# Search among crystals that contain niobium for a target formation energy

The task is to find, among 10 crystals that contain niobium, one with a formation energy of -1.69 eV/atom within 0.10 eV/atom. The formation energy is calculated with r2SCAN in the unnamed code, candidate by candidate.

Earlier calculations have already provided the mean nearest-neighbour distance of every candidate:

```
candidate   structure  mean nearest-neighbour distance (Å)
TiNbB            P3m1                               2.2285
TaNb3P4          R-3m                               2.5230
NbAl6W           Cmmm                               2.6909
NbVSi2           Pmmm                               2.5463
LaNbO4           C2/c                               1.9727
Zr5Nb2N7         C2/m                               2.2317
TaNbN2           Pmm2                               2.2172
NaLiTaNbO6         R3                               1.9633
Ti2NbN3          C2/m                               2.1241
TaNbV2C4       P4/mmm                               2.1547
```

In earlier results for crystals that contain niobium, the formation energy is mostly higher where the mean nearest-neighbour distance is larger. This is used to pick candidates. The first candidate is TaNbV2C4, with a formation energy of -0.59 eV/atom. The result is above the target, so the next candidate has a smaller mean nearest-neighbour distance. NaLiTaNbO6, at 1.9633 Å, gives -2.83 eV/atom. A straight line through the last two results meets the target at a mean nearest-neighbour distance of about 2.0607 Å, so we calculate Ti2NbN3, the nearest remaining at 2.1241 Å, and get -1.67 eV/atom. This crystal is therefore the one looked for. Search complete after three runs.